Which thickness of a film with (11-20) faces yields a surface energy of 0.72 J/m² (within 0.01 J/m²) for ZnCdO2 (R3m)? We answer with PBEsol calculations in VASP. Only 5, 6.7, 8.4 and 10.1 Å are available as settings for the runs.

At 6.7 Å, the first calculation yields 0.76 J/m². That is too high, and one run does not show which way to go, so we try 8.4 Å. It gives 0.75 J/m².

The direction is right, the step too small. At 10.1 Å, further on, we obtain 0.72 J/m². This matches the target 0.72 J/m² within the tolerance, so no further run is needed. The search uses three runs.

Below, the runs appear in the order in which we perform them.

```
thickness (Å)  surface energy (J/m²)
6.7                             0.76
8.4                             0.75
10.1                            0.72
```